Our question is at what pressure the mean nearest-neighbour distance of CaS (rock salt) reaches 2.7866 Å, allowing a tolerance of 0.0030 Å. To answer it, we run calculations with PET-OMAD-S in UPET. Only 0, 1, 2, 3 and 4 GPa are available as settings for the runs, and any answer must be chosen from among them.

To get started, we calculate at 4 GPa and obtain 2.7601 Å. With a value that is too low, we can use what physics tells us to pick the next setting. In this case pressure usually brings the atoms closer together, which points toward 3 GPa, and that setting gives 2.7726 Å. Using a straight line through the last two points, we estimate that the target lies at about 1.9 GPa. The run at 2 GPa, the nearest available setting, yields 2.7866 Å. That result is close enough to the target, 2.7866 Å, and the search ends after three runs.